# Locating a desired formation energy among crystals of three elements

Using PBE+U in VASP, the formation energy was computed candidate by candidate to find, among 12 crystals of three elements, one at -2.37 eV/atom within 0.08 eV/atom. The table below gives the known mean atomic mass of each candidate.

```
candidate           mean atomic mass (u)
SrVF6 (Cmme)                          32
EuRh2Sn4 (Cmcm)                      119
Gd6Ir6As17 (I-43m)                   116
EuY2S4 (I-42d)                        65
CoS2O5 (C2/c)                         25
KCr7O12 (R-3)                         30
BaGd2S4 (Pnma)                        83
EuMg2Pd9 (R-3m)                       97
Eu3Pt7C2 (R-3m)                      154
Cr3CoO6 (Pc)                          31
EuZnBr4 (I4_1/a)                      89
GdGa9Fe2 (P6/mmm)                     75
```

Earlier results for crystals of three elements showed that those with a higher mean atomic mass mostly had a higher formation energy. This trend guided the choice of candidates.

The first candidate was SrVF6, with a calculated formation energy of -3.40 eV/atom. This result was too low, so a crystal with a higher mean atomic mass was taken next: GdGa9Fe2, with 75 u, gave -0.22 eV/atom. As the result was too high, EuY2S4 followed, with a lower mean atomic mass of 65 u. It gave -2.36 eV/atom. This crystal was therefore identified as the one sought, and the search ended after three runs.